Out of 12 crystals that contain tantalum, the aim was to find one with a formation energy of -0.553 eV/atom, allowing 0.100 eV/atom. Candidates were calculated one after another with r2SCAN in the unnamed plane-wave code.

Before the search, we gathered the volume per atom of each candidate from earlier calculations:

```
candidate   structure  volume per atom (Å³)
ZrTa2CrW2        C2/m                17.227
TaNbMo2       Heusler                16.654
TaAlNiIr         P4mm                13.809
TaGe3          I4/mmm                17.070
TaSbO5             P1                13.672
TaNbMo           I4mm                17.108
Sc2TaN3O         Immm                12.587
TaNbIn2O8          P2                12.094
TaNbP2         P4/mmm                16.140
TaCrN          P4/nmm                11.025
Ta2ZnCd3N6       C2/m                12.236
TaAgO3          Fd-3m                14.133
```

The choice was guided by earlier results for crystals that contain tantalum: among them, a larger volume per atom mostly came with a higher formation energy. A first run was made for TaNbMo2, giving -0.163 eV/atom. Being too high, the result led to the choice of TaNbP2, a crystal with a smaller volume per atom of 16.140 Å³, which yielded -0.600 eV/atom. This crystal fell within the tolerance, so the search was complete after two runs.